Matching a target density in V (bcc) through the share of V replaced by Nb

At what share of V replaced by Nb does V (bcc) get a density of 7.26 g/cm³, within 0.10 g/cm³? Calculations with PBEsol in VASP answer that. The available runs are at 0, 25, 50, 75 and 100 %, and computing at any other setting was not possible.

First try: 75 %, which gives 8.34 g/cm³. That is too high, and one run doesn't show which way to go, so the second run is at 100 %. It gives 8.83 g/cm³. Linearly, the last two runs point to about 20 %. I used 25 %, the nearest setting, and got 7.22 g/cm³. That matches 7.26 g/cm³ within tolerance, so the search is done.